Finding the biaxial strain in the (001) plane that gives TiNiSi2 (Pmn2_1) a chosen mean nearest-neighbour distance

The question is at which biaxial strain in the (001) plane the mean nearest-neighbour distance of TiNiSi2 (Pmn2_1) reaches 2.390 Å, within 0.001 Å. Calculations with PBEsol in VASP 6.6.1 answer it. Values can be obtained at -0.8, 0, +0.8 and +1.6 %, but not in between.

Starting at 0 %, the value is 2.399 Å.
The result so far is too high. Since stretching a crystal usually moves its atoms apart, the next setting is −0.8 %. It gives 2.390 Å.
This lies close enough to the target of 2.390 Å. The search stops after two runs.